One candidate at a time, LDA calculations in FLEUR give the minimum direct gap of 8 crystals that contain lanthanum, until one reaches 0.6 eV within 0.1 eV. Before the calculations, each structure was relaxed with PBE+D3(BJ).

Each candidate's mean atomic mass is already available, as listed below.

| candidate | mean atomic mass (u) |
|---|---|
| LaBiTe2O (P4/nmm) | 123.82 |
| LiLaBr4 (R-3m) | 77.58 |
| La2Se3 (R-3m) | 102.95 |
| LaBiS2O (P4/nmm) | 85.60 |
| LaInTe3 (P3m1) | 127.31 |
| LaAlO3 (P3m1) | 42.78 |
| LiLaO2 (P4/mmm) | 44.46 |
| LaBiSe2O (P4/nmm) | 104.37 |

Earlier results for crystals that contain lanthanum show that those with a higher mean atomic mass mostly have a smaller minimum direct gap, which guides the choice. The search begins with LiLaBr4, at 1.8 eV. The result is too high. Next is LaInTe3, whose mean atomic mass is higher (127.31 u), giving 0.6 eV. The result is within tolerance, and the search ends with this crystal after two runs.